We look among 10 sheets that contain tungsten for one with an energy above the bulk of 0.597 J/m², within 0.006 J/m². The energy above the bulk is calculated for one candidate at a time, with PBE+D3(BJ) in the unnamed plane-wave code.

The table lists the mean nearest-neighbour distance of each candidate, taken from earlier calculations.

```
candidate,form,mean nearest-neighbour distance (Å)
TaNbWS6,single layer,2.44
Re2WMo2S10,single layer,2.38
Cu2WP2Cl2,4 layers,2.27
W4S3O5,single layer,2.13
WMoSe4,3 layers,2.53
W2MoSeS5,single layer,2.42
VWS4,4 layers,2.36
WMo2S6,4 layers,2.40
NbWS4,single layer,2.42
TaWSe4,2 layers,2.55
```

For sheets that contain tungsten, mean nearest-neighbour distance and energy above the bulk mostly rise together in earlier results. A larger mean nearest-neighbour distance therefore suggests a higher energy above the bulk.

1. We start with Cu2WP2Cl2. It gives 0.468 J/m².
2. Since this is too low, a crystal with a larger mean nearest-neighbour distance is taken next: WMoSe4, with a mean nearest-neighbour distance of 2.53 Å, which gives 0.596 J/m².

The tolerance is met. The search is complete after two runs.